We search 13 crystals of space group P4/mmm for a net spin moment per atom of 1.15 μB, with a tolerance of 0.04 μB. Candidates are calculated one by one using LDA in SIESTA 5.4.2. The geometries used here come from earlier relaxations with r2SCAN. Earlier calculations give the density of states near the Fermi level for every candidate. These values are collected in the following table.

| candidate | DOS within 0.2 eV of the Fermi level (states/eV per atom) |
|---|---|
| HfVO4 | 0.425 |
| Ba2TiVO6 | 0.264 |
| Mn2Ni5Pt | 1.212 |
| MnNi6Pd | 1.587 |
| CoNi6Pd | 1.423 |
| Mn5Al4Ga | 1.155 |
| Ba2TaFeO6 | 0.245 |
| TaFePb2O6 | 0.312 |
| Sr2TiVO6 | 0.262 |
| Mn2AlCo4Ge | 0.425 |
| Sr2TaFeO6 | 0.269 |
| Al2CoRh | 0.417 |
| Ca2TaFeO6 | 0.279 |

Within crystals of space group P4/mmm, earlier results show that the net spin moment per atom is mostly larger when the density of states near the Fermi level is higher. Candidates are chosen with this in mind. The first candidate is Sr2TaFeO6. Its net spin moment per atom comes out as 0.37 μB. This is too low, so the next candidate has a higher density of states near the Fermi level: Mn2Ni5Pt, with 1.212 states/eV per atom. It gives 1.14 μB. This crystal is the one that was looked for, and the search ends.